The aim of this search is to find the pressure at which the density of SiGeO4 (Imm2) reaches 2.87 g/cm³, within 0.03 g/cm³. Each run is an r2SCAN calculation in VASP 6.6.1. Calculations are possible at 0, 2.5, 5 and 7.5 GPa. Settings in between these values are not covered.

Starting at 0 GPa, the calculation returns 2.43 g/cm³. The next setting follows from the fact that pressure raises the density. Since the value so far is too low, the run is made at 5 GPa, and the result is 2.79 g/cm³. This is closer, but the target has not yet been reached. The next run continues in the same direction, at 7.5 GPa, and gives 2.93 g/cm³. The search ends without a setting inside the tolerance. Between 5 GPa and 7.5 GPa, two adjacent settings, the result passes through 2.87 g/cm³, yet neither run is close enough. The nearer one is 7.5 GPa, giving 2.93 g/cm³, and a linear estimate puts the target at roughly 6.4 GPa.